# Setting the mean nearest-neighbour distance of K2S3 (Cmc2_1) by adjusting the biaxial strain in the (001) plane

We want the biaxial strain in the (001) plane at which K2S3 (Cmc2_1) has a mean nearest-neighbour distance of 2.5357 Å, give or take 0.0010 Å, and find it with WC in SIESTA 5.4.2. The set of possible runs is fixed: -3, -1.5, 0, +1.5 and +3 %.

We start at -1.5 %, which gives 2.5238 Å. The current value is too low. It is known that stretching a crystal usually moves its atoms apart, so +1.5 % is the sensible next step. The run at +1.5 % gives 2.5357 Å. The result lies within the tolerance, which ends the search after two runs.